I looked for the pressure at which the mean nearest-neighbour distance of WSi2 (I4/mmm) comes to 2.5879 Å, within 0.0010 Å, using PBE in Quantum ESPRESSO 7.5. We can only run the calculations at 0, 2.5, 5 and 10 GPa.

Starting at 2.5 GPa gives 2.6057 Å. The value so far is too high. Since pressure usually brings the atoms closer together, the next run was 10 GPa, which gave 2.5877 Å. That is within the tolerance of the target, so the search ends here.